For InAs (rock salt), the aim is a volume per atom of 24.005 Å³ within 0.020 Å³. The biaxial strain in the (111) plane is varied, and each setting is calculated with SevenNet-l3i5 in SevenNet 0.13.0. The calculations are restricted to the following settings: -0.8, 0, +0.8 and +1.6 %.

We begin at −0.8 %, which yields 23.709 Å³.

With the value too low, the choice of the next setting follows from the fact that stretching a crystal usually gives it more volume. Accordingly, 0 % is tried next, and it yields 23.864 Å³.

A straight line through the last two runs reaches the target at about +0.73 %. The nearest available setting is +0.8 %, which gives 24.016 Å³.

The result is close enough to the target of 24.005 Å³, and the search stops after three runs.